# What strain along [010] under uniaxial stress gives TaW2Mo (P2/m) the volume per atom we want?

The question here is which strain along [010] under uniaxial stress brings the volume per atom of TaW2Mo (P2/m) to 16.27 Å³, within 0.01 Å³. We answer it with EAM calculations in LAMMPS 22 Jul 2025. Results can be obtained for -2, -1, 0, +1 and +2 % and nothing in between.

The search opens at -1 %, with a result of 16.21 Å³.

Physics gives a clear hint here, since stretching a crystal usually gives it more volume. As the value so far is too low, the next step is +1 %, which yields 16.35 Å³.

Drawing a straight line through the last two results puts the target near -0.1 %. We take 0 %, the closest setting on offer, and get 16.28 Å³.

That is close enough, and the search ends.

The table below lists every run described above, in the order in which they were made.

| strain (%) | volume per atom (Å³) |
|---|---|
| -1 | 16.21 |
| 1 | 16.35 |
| 0 | 16.28 |